The question here is at which biaxial strain in the (010) plane the volume per atom of Mg2GaAgSe4 (Pmn2_1) reaches 25.39 Å³, within 0.03 Å³. I answer it with calculations using LDA in SIESTA 5.4.2. The setup allows runs at 0, +1.2, +2.4 and +3.6 %, with no settings in between or beyond these.

First run: at 0 %, the value is 25.15 Å³. So far the result is too low. It is known that stretching a crystal usually gives it more volume. That points to +2.4 % as the next setting, and it gives 25.60 Å³. A linear estimate from the last two points puts the target near +1.3 %. I run at +1.2 %, the closest setting, and get 25.38 Å³. With this result inside the tolerance, the search is complete after three runs.